Target: an effective hole mass of 0.43 mₑ, within 0.01 mₑ, among 10 crystals that contain arsenic. Candidates were calculated one by one with PBE in VASP 6.6.1.

The table gives the minimum direct gap of each candidate, taken from earlier calculations.

```
candidate,structure,minimum direct gap (eV)
B4Sb2AsP,Pm,0.583
Ga7As3P4,R3m,0.805
Al4Ga3As6P,Cm,1.173
Al3GaIn2As6,Cm,0.498
Ga2B3As2N3,Cm,0.911
Ca6AsPCl6,P4/mmm,1.826
Zn3As2O8,C2/c,2.291
Al2AsP,P2_13,0.696
Al3BSbAs2P,Amm2,0.913
Al2Ga3SbAs4,Imm2,0.371
```

Among earlier results for crystals that contain arsenic, those with a larger minimum direct gap mostly have a larger effective hole mass, which guides the choice here.

The first candidate is Ga7As3P4, with an effective hole mass of 0.13 mₑ. The value is too low, so the next candidate, Ga2B3As2N3, has a larger minimum direct gap (0.911 eV). It yields 0.26 mₑ. Since the value falls short, we chose Al3BSbAs2P, with a larger minimum direct gap of 0.913 eV, and obtained 0.21 mₑ. The result for Al3BSbAs2P moved away from the target, against the rule of thumb, so the minimum direct gap is not all that counts. The search continues. Since the value falls short, we chose Ca6AsPCl6, with a larger minimum direct gap of 1.826 eV, and obtained 0.44 mₑ. This crystal matches the target of 0.43 mₑ, and the search stops.